Calculations with PBEsol in the unnamed code were used to locate the strain along [1-100] under uniaxial stress at which the uniaxial stress of ZrTaCN (P3m1) came to 5.5 GPa, within 1.0 GPa. Only the settings -2.4, -1.2, +1.2 and +2.4 % were available for the calculations.

The first run, at -2.4 %, gave -10.0 GPa.

Because more stretching needs more tensile stress and the last result was too low, the search proceeded to -1.2 %. This run gave -4.9 GPa.

A straight line through the last two runs reached the target at about +1.2 %. The nearest available setting, +1.2 %, gave 4.9 GPa.

This value fell within the tolerance, so the search was concluded after three runs.